Among 10 crystals that contain indium, I looked for one with a Debye temperature of 429.40 K to within 10.00 K. The calculations were done with SevenNet-l3i5 in SevenNet 0.13.0, one candidate at a time.

For reference, these are the volumes per atom of the candidates, known from earlier calculations:

```
candidate      structure  volume per atom (Å³)
AlInHgTe2Se2          C2                  32.1
InNi2Bi           Pmn2_1                  17.7
YIn2BiO6           P-3m1                  15.2
Ga2InSbAs2          P3m1                  27.6
AlGa2InSb4            Cm                  31.4
La2In8Co          P4/mmm                  25.3
AlInBiP             P3m1                  30.2
Al4In4Sb3AsP4         Cm                  27.3
YSc2In2N5           Cmmm                  12.9
Sc2GaInO6          P-3m1                  12.6
```

For crystals that contain indium, earlier results suggest that the volume per atom and the Debye temperature mostly move in opposite directions: a larger volume per atom tends to mean a lower Debye temperature. I chose the candidates with this in mind. The first calculation, for AlGa2InSb4, gave 189.06 K. That is too low, so the next candidate has a smaller volume per atom: InNi2Bi, with 17.7 Å³. It gave 199.09 K. Since the result is below the target, I moved to a smaller volume per atom and took Sc2GaInO6 (12.6 Å³), which gave 424.78 K. Since that is close enough to 429.40 K, this crystal is the one the search was meant to find, and the search ends after three runs.